# Locating a crystal with a specified volume per atom among crystals that contain magnesium

This search aimed to find, among 10 crystals that contain magnesium, one whose volume per atom came within 0.50 Å³ of 9.44 Å³. Each candidate was calculated in turn with LDA using VASP 6.6.1.

For all candidates, the mean atomic mass had already been established. It is listed below.

<table>
<tr><th>candidate</th><th>mean atomic mass (u)</th></tr>
<tr><td>MgZnCd4S6 (Pm)</td><td>61.0</td></tr>
<tr><td>MgAg2 (cubic Laves)</td><td>80.0</td></tr>
<tr><td>MgSnO2 (P4mm)</td><td>43.8</td></tr>
<tr><td>MgCdW2O8 (P2)</td><td>52.7</td></tr>
<tr><td>Mg3ZnO4 (P4/mmm)</td><td>25.3</td></tr>
<tr><td>MgPtSb (half-Heusler)</td><td>113.7</td></tr>
<tr><td>Mg4AlIn3 (R-3m)</td><td>58.6</td></tr>
<tr><td>MgZn3HgS5 (R3m)</td><td>58.1</td></tr>
<tr><td>Mg2PbAsBr3 (P4/mmm)</td><td>81.5</td></tr>
<tr><td>Mg5Pb (R32)</td><td>54.8</td></tr>
</table>

Previous results for crystals that contain magnesium indicated that the mean atomic mass and the volume per atom mostly rose together, with a higher mean atomic mass usually meaning a larger volume per atom. This informed the selection.

1. First, MgZn3HgS5 was calculated, with a result of 20.43 Å³.
2. The result was too high. A candidate with a lower mean atomic mass was therefore chosen, Mg3ZnO4 at 25.3 u, and it gave 9.13 Å³.

With 9.13 Å³, Mg3ZnO4 met the target, and the search ended after two runs.